This entry records a search for the strain along [010] under uniaxial stress at which BiSCl (Pnma) attains a mean nearest-neighbour distance of 2.742 Å to within 0.001 Å, using PBE+D3(BJ) in GPAW 26.7.0. For this question the available runs cover -4.5, -3, -1.5 and 0 % only.

The search begins at 0 %, where the result is 2.729 Å. The opening run sat at the end of the available range and fell short of the target. Only one direction is left to try, so -1.5 % follows, with a result of 2.733 Å.

A linear estimate from the last two results puts the target near -4.9 %, so the next run is at -4.5 %, the closest setting available, and gives 2.742 Å. This meets the target of 2.742 Å within the tolerance, and the search is complete.